# Data on ZrHf2TiO8 (P-4m2): band gap versus biaxial strain in the (001) plane

At which biaxial strain in the (001) plane does the band gap of ZrHf2TiO8 (P-4m2) come to 2.07 eV, within 0.01 eV? The question was answered with LDA calculations carried out in VASP. Runs are available at 0, +0.8, +1.6 and +2.4 % and at no other settings, which means the setting in question can only be one of these.

The search begins at 0 %, where the result is 2.14 eV.
With the first run placed at an extreme setting and its result too high, the remaining choices all lay on one side of it. The search therefore continued with +0.8 %, and the result there was 2.07 eV.
This lies within the tolerance, so the search ends here after two runs.